The aim here is a mean nearest-neighbour distance of 2.071 Å for LiMg14SbO16 (P4/mmm), to within 0.001 Å, by adjusting the biaxial strain in the (110) plane. Each trial is a calculation with PBEsol in VASP. It helps to keep in mind that the calculations cover just -1.5, -0.75, 0, +0.75 and +1.5 %, and nothing beyond these settings.

The search opens at 0 %, with a result of 2.059 Å.

The value so far is too low. Since stretching a crystal usually moves its atoms apart, the next setting to try is +0.75 %, on the side this points to. It gives 2.065 Å.

The last two points, joined by a straight line, suggest about +1.50 %. So the next run is at +1.5 %, the nearest setting, with a result of 2.071 Å.

This result is within the tolerance, which brings the search to an end.

A summary of all these runs, in the order in which they were made, is given in the table.

| strain (%) | mean nearest-neighbour distance (Å) |
|---|---|
| 0 | 2.059 |
| 0.75 | 2.065 |
| 1.5 | 2.071 |